Calculations with r2SCAN in VASP were used to find the pressure that brought the mean nearest-neighbour distance of ScAuGe (P6_3mc) to 2.6050 Å, within 0.0050 Å. Only the settings 0, 5, 10 and 15 GPa were available for runs.

Run 1 was made at 15 GPa and gave 2.5955 Å.

The value so far was too low. Since pressure usually brings the atoms closer together, the next run used 5 GPa, on the side this pointed to, and gave 2.6450 Å.

The results at 5 GPa and 15 GPa lay on either side of the target. A run at 10 GPa, between the two, gave 2.6185 Å.

Neither 10 GPa nor 15 GPa gave a result within the tolerance, although the target of 2.6050 Å fell between them and no setting lay between the two. The nearest result was 2.5955 Å, from 15 GPa. Interpolating linearly between them gave an estimate of about 12.9 GPa.